Which of 9 crystals of space group P4/mmm has a degree of spin polarisation near the Fermi level of 12.2 %, within 3.0 %? Candidates are calculated one by one with r2SCAN+rVV10 in VASP. Geometry came from a prior PBE relaxation.

Mean atomic mass is already known for all candidates:

\begin{tabular}{lr}
\hline
candidate & mean atomic mass (u) \\
\hline
SrFeCO2 & 37.49 \\
FeNiO2 & 36.63 \\
NbFeSn2O6 & 48.22 \\
Ba2RuSnO6 & 59.04 \\
Ti4Co5Ni & 54.48 \\
AlNi6Ru & 60.03 \\
Mn2ZnNi & 58.49 \\
VWN2 & 65.70 \\
YTiAl2O6 & 28.67 \\
\hline
\end{tabular}

The choice follows a trend seen before in crystals of space group P4/mmm. A higher mean atomic mass there mostly means a lower degree of spin polarisation near the Fermi level.

AlNi6Ru is run first and gives 44.3 %. Result too high. Next candidate VWN2, mean atomic mass 65.70 u, higher than before. Result 11.6 %. This crystal meets the target within tolerance. The search stops here.